Task: find the shear strain between [001] and [110] at which the minimum direct gap of Sr2HfTiO6 (I4/m) reaches 4.20 eV within 0.01 eV, using HSE06 calculations in VASP 6.6.1. Runs are possible only at 0, +1.5, +3 and +4.5 %.

Start at 0 %, which gives 4.29 eV. Since the first run, at an end setting, already gave a value that is too high, only one side is left. Next: +1.5 %, giving 4.28 eV. Still short of the target, so the next run goes further, to +3 %, and gives 4.25 eV. The last two runs, joined by a straight line, point to about +5.5 %. At +4.5 %, the closest available, the result is 4.20 eV. This is within the tolerance of the target, so the search ends.